The task is to find the pressure that brings the mean nearest-neighbour distance of AlRh (CsCl type) to 2.546 Å, within 0.001 Å. Each run uses PBEsol in Quantum ESPRESSO. Only the settings 0, 2.5, 5 and 7.5 GPa are available for this search.

The search begins at 0 GPa, which yields 2.574 Å. The current value is too high. It is known that pressure usually brings the atoms closer together. This points the search to 2.5 GPa, and the run there gives 2.564 Å. By a linear estimate from the last two runs, the target lies at about 7.0 GPa. At the nearest setting, 7.5 GPa, the result is 2.546 Å. This result is close enough to 2.546 Å, and the search ends after three runs.

The table below lists every run described above, in the order of execution.

<table>
<tr><th>pressure (GPa)</th><th>mean nearest-neighbour distance (Å)</th></tr>
<tr><td>0</td><td>2.574</td></tr>
<tr><td>2.5</td><td>2.564</td></tr>
<tr><td>7.5</td><td>2.546</td></tr>
</table>